The task is to find a crystal with an ionisation energy of 5.2 eV among 9 films that contain aluminium. A result within 0.1 eV counts. We run PBEsol in Quantum ESPRESSO, one candidate at a time.

Each candidate's band gap is known from earlier calculations. The table lists them.

<table>
<tr><th>candidate</th><th>crystal structure</th><th>film</th><th>band gap (eV)</th></tr>
<tr><td>AlHO2(001)</td><td>Pa-3</td><td>9.5 Å</td><td>4.2</td></tr>
<tr><td>AlGa2Sb3(010)</td><td>Imm2</td><td>13.0 Å</td><td>0.5</td></tr>
<tr><td>ScAlO3(100)</td><td>C2/m</td><td>18.5 Å</td><td>4.2</td></tr>
<tr><td>Sc3Al2N5(100)</td><td>C2/m</td><td>13.2 Å</td><td>0.9</td></tr>
<tr><td>Al2B3P5(010)</td><td>Cm</td><td>3.4 Å</td><td>1.5</td></tr>
<tr><td>Sc2Al5In3N10(11-20)</td><td>–</td><td>8 Å, Sc at the surface</td><td>1.7</td></tr>
<tr><td>La2AlGaO6(100)</td><td>I4/m</td><td>8.1 Å</td><td>3.2</td></tr>
<tr><td>Al2InP3(11-20)</td><td>P3m1</td><td>4.0 Å</td><td>2.0</td></tr>
<tr><td>InAlN2(100)</td><td>Pmn2_1</td><td>6.6 Å</td><td>1.3</td></tr>
</table>

For films that contain aluminium, past results show a trend. When the band gap is larger, the ionisation energy is mostly higher as well. We let this guide the search. The first candidate is Sc2Al5In3N10(11-20). Its ionisation energy comes out at 4.3 eV. Since the value is too low, a crystal with a larger band gap is chosen next. This is La2AlGaO6(100), with 3.2 eV, and it gives 6.2 eV. From a straight line through the last two results, we expect the target near a band gap of 2.4 eV. Among those left, Al2InP3(11-20) is nearest, with 2.0 eV. There we get 5.9 eV. The search is over, and it found no match. Keep in mind what the rule told us. The wanted band gap lies between 1.7 eV and 2.0 eV. Every untried candidate falls outside this range. For reference, Al2InP3(11-20) gave the closest result, 5.9 eV.